Calculations with PBEsol in GPAW are used to find at which biaxial strain in the (0001) plane the mean nearest-neighbour distance of NiPd (R-3m) equals 2.5842 Å, within 0.0007 Å. Calculations are available only at -2, -1, 0, +1 and +2 %.

A first run at 0 % yields 2.5894 Å.

As the value exceeds the target and the direction is not yet known, the next run is at -2 %. It gives 2.5973 Å.

By a linear estimate from the last two runs, the target lies at about +1.3 %. The closest setting that can be used is +1 %, and it gives 2.5863 Å.

On a straight line through the last two runs, the target falls at roughly +1.6 %. The next run is therefore at +2 %, which gives 2.5837 Å.

The target is reached within the tolerance, and the search finishes here.

The following table gives every run mentioned above, listed in the order they were made.

| strain (%) | mean nearest-neighbour distance (Å) |
|---|---|
| 0 | 2.5894 |
| -2 | 2.5973 |
| 1 | 2.5863 |
| 2 | 2.5837 |